The search covers 12 crystals of space group P4/mmm. Target: a density of 9.81 g/cm³, tolerance 0.20 g/cm³. Each candidate is calculated separately with PBE in VASP. Known mean atomic mass for all candidates:

| candidate | mean atomic mass (u) |
|---|---|
| ScGaP2 | 44 |
| Ca2Mn2N | 41 |
| LaYSc2O6 | 41 |
| ZrNbGe2O6 | 43 |
| LiScFe2O4 | 28 |
| YHF2 | 32 |
| MgSn3O4 | 56 |
| Ba3Zr2SnO9 | 57 |
| ZrRu2Mo | 97 |
| Mg2CdPCl3 | 43 |
| Al2NiRh | 54 |
| Mn3Zn2In | 68 |

For crystals of space group P4/mmm, earlier results show that those with a higher mean atomic mass mostly have a higher density. The next candidate is chosen on this basis.

First run: LiScFe2O4, giving 4.62 g/cm³.

The result is below the target, so the next candidate has a higher mean atomic mass: Mn3Zn2In, at 68 u. It gives 7.64 g/cm³.

By a linear estimate from the last two results, the target lies at a mean atomic mass near 97 u. ZrRu2Mo, at 97 u, is the closest remaining candidate and gives 9.90 g/cm³.

This crystal is the one sought. The search is complete.